Runs with AM05 in VASP 6.6.1 are to find the biaxial strain in the (001) plane at which the band gap of Y2C3N6 (C2/m) is 2.35 eV, within 0.01 eV. Geometries come from an earlier relaxation with r2SCAN. Settings other than -2.4, -1.2, 0, +1.2 and +2.4 % cannot be run.

Run 1, at 0 %, gives 2.45 eV. Too high, and the direction is not yet known, so a second run at -2.4 %: 2.35 eV. The target of 2.35 eV is met within tolerance, so the search stops here.